We want the longitudinal speed of sound of Si (diamond) at 6.34 km/s, within 0.20 km/s. Calculations with LDA in CP2K 2026.2 tell us which share of Si replaced by Ge achieves this. We treat the settings as a discrete list: 0, 25, 50, 75 and 100 %. A run at any value outside this list is not possible.

At 0 %, our first run yields 8.80 km/s.

Our first choice is the setting at one end of the range, and the result is too high. Only one side is left to search. We continue with 50 %, which gives 6.45 km/s.

With this value inside the tolerance, the search is complete after two runs.